The task is to determine the biaxial strain in the (111) plane that brings the density of CuPd (CsCl type) to 10.85 g/cm³ ± 0.01 g/cm³, by calculations with PBEsol in the unnamed plane-wave code. Calculations are available only at -1.5, -1, -0.5 and 0 %.

At -1.5 %, the starting point, the result is 11.06 g/cm³.
The value so far is too high. Since stretching a crystal usually lowers its density, the next setting is -0.5 %. It gives 10.93 g/cm³.
A straight line through the last two runs reaches the target at about +0.12 %. The nearest available setting is 0 %, which gives 10.86 g/cm³.
The search ends here, after three runs. The result is within the tolerance.